Using VASP with PBE, we search for the biaxial strain in the (11-20) plane at which the mean nearest-neighbour distance of Sc2Al2InN5 (R-3m) equals 2.11 Å, allowing 0.01 Å. Runs can be performed at -3.6, -2.4, -1.2 and 0 %, but not at any intermediate setting.

A first run at 0 % gives 2.17 Å. Given that stretching a crystal usually moves its atoms apart, we step from a result that is too high to −2.4 %. There we find 2.11 Å. This lies within the tolerance, which completes the search.